Among 14 crystals that contain zirconium, I searched for the one whose formation energy is -0.91 eV/atom, with a tolerance of 0.10 eV/atom. I calculated the formation energy for each candidate in turn using optB88-vdW in SIESTA.

For each candidate, the mean nearest-neighbour distance is known from earlier calculations, as shown in the following table.

| candidate | structure | mean nearest-neighbour distance (Å) |
|---|---|---|
| BaSrZrHfO6 | Pmmm | 2.26 |
| Zr3PC | R3c | 2.37 |
| Zr2Hf2C3N | R-3m | 2.30 |
| ZrNbSn2O6 | Pmm2 | 2.08 |
| ZrTiS6 | Pm | 2.33 |
| Zr2TiO6 | C222 | 1.88 |
| ZrV2 | cubic Laves | 2.75 |
| ZrTi3O8 | C2/m | 1.98 |
| ZrNbTe2S2 | P-6m2 | 2.73 |
| Zr3CN | R3c | 2.28 |
| ZrNbNi4Si4 | Cmmm | 2.39 |
| BaNaZrNbO6 | F-43m | 2.20 |
| ZrPbCl6 | Pmma | 2.69 |
| ZrVTe2S2 | P-6m2 | 2.70 |

My choice was guided by a trend in earlier results for crystals that contain zirconium: those with a larger mean nearest-neighbour distance mostly also have a higher formation energy.

My first calculation was for Zr2TiO6, with a result of -3.33 eV/atom. The value was too low. I therefore picked ZrNbNi4Si4, with a larger mean nearest-neighbour distance of 2.39 Å, and got -0.62 eV/atom. Using the last two results for a linear estimate, I expected the target at a mean nearest-neighbour distance of about 2.34 Å. Among the remaining crystals, ZrTiS6 with 2.33 Å was the nearest, and its result was -1.39 eV/atom. A straight line through the last two results puts the target at a mean nearest-neighbour distance of about 2.37 Å. Of the candidates left, Zr3PC (2.37 Å) comes nearest, and it gave -0.88 eV/atom. This crystal is the one I was looking for, so the search ended there.